## Tuning the density of SiGeSn2 (P3m1) by biaxial strain in the (0001) plane

The aim is to find the biaxial strain in the (0001) plane that brings the density of SiGeSn2 (P3m1) to 5.135 g/cm³, to within 0.009 g/cm³. Each run is a calculation with PBEsol in GPAW 26.7.0. Calculations are available only at -0.75, 0, +0.75 and +1.5 %.

The calculation at 0 %, the first in the series, gives 5.075 g/cm³.

So far the value is too low. It is known that stretching a crystal usually lowers its density, and this points to −0.75 % as the next setting. The calculation there gives 5.136 g/cm³.

The result is within the tolerance, and with that the search is complete after two runs.